**Biaxial strain in the (0001) plane as a control on the mean nearest-neighbour distance of CsGeCl3 (R3m)**

This search targets a mean nearest-neighbour distance of 2.7076 Å, within 0.0006 Å, for CsGeCl3 (R3m). The variable is the biaxial strain in the (0001) plane, and PBE calculations in VASP 6.6.1 supply each value. Only the settings -1.5, -0.75, 0, +0.75 and +1.5 % enter the calculations, so the answer must come from among them.

The search starts at 0 %, where the result is 2.7031 Å. The current result is too low, and stretching a crystal usually moves its atoms apart. The next run therefore uses +1.5 % and yields 2.7091 Å. Between 0 % and +1.5 % the result crosses the target, so we run +0.75 % next. It yields 2.7075 Å. The value now falls within the tolerance, which ends the search after three runs.